## Screening crystals of three elements for a chosen effective electron mass

Which of 10 crystals of three elements has an effective electron mass of 0.257 mₑ, within 0.010 mₑ? I calculated the effective electron mass with r2SCAN+D3(BJ) in GPAW 26.7.0, one candidate at a time. I had relaxed the crystal structures with PBEsol before these calculations. Earlier calculations give the minimum direct gap of all candidates, as listed below.

| candidate | minimum direct gap (eV) |
|---|---|
| Al2SbAs (P3m1) | 0.78 |
| CuBiTe2 (Pnma) | 0.76 |
| CaBe2As2 (P-3m1) | 1.75 |
| AlGa3O6 (Cm) | 3.48 |
| GaBP2 (P3m1) | 1.32 |
| Na6BiP (P-6m2) | 0.36 |
| CuAg2Br3 (P-3m1) | 0.74 |
| AlBN2 (Pmc2_1) | 5.22 |
| GaBP2 (P-4m2) | 0.93 |
| CaBe2P2 (P-3m1) | 1.75 |

Among crystals of three elements, earlier results show that those with a larger minimum direct gap mostly have a larger effective electron mass. I used this to guide the choice. My first calculation was for AlGa3O6. The result is 0.294 mₑ. Too high, so I looked for a smaller minimum direct gap and took CaBe2P2 (1.75 eV). The result is 0.417 mₑ. Here the result for CaBe2P2 went against the rule of thumb, away from the target. Since the minimum direct gap does not settle it, the search continues. Since the result is too high, the next candidate has a smaller minimum direct gap. I chose Na6BiP (0.36 eV), which gives 0.074 mₑ. A straight line through the last two results puts the target at a minimum direct gap of about 1.10 eV. Of the remaining candidates, GaBP2 (P-4m2) comes closest (0.93 eV), and it gives 0.256 mₑ. So this is the crystal that the search was meant to find, reached after four runs.